**Dependence of the transverse strain of ZnS (zinc blende) on strain along [001] under uniaxial stress**

Calculations with PBE in GPAW 26.7.0 are used to locate the strain along [001] under uniaxial stress at which the transverse strain of ZnS (zinc blende) equals −0.57 % to within 0.06 %. Runs are available only at -1.6, -0.8, +0.8 and +1.6 %.

The search starts at −0.8 %, where the value is 0.30 %. The result so far is too high. Since a crystal that is stretched in one direction usually shrinks across it, the next run uses +1.6 %, which gives −0.58 %. The value falls inside the tolerance, and the search ends here.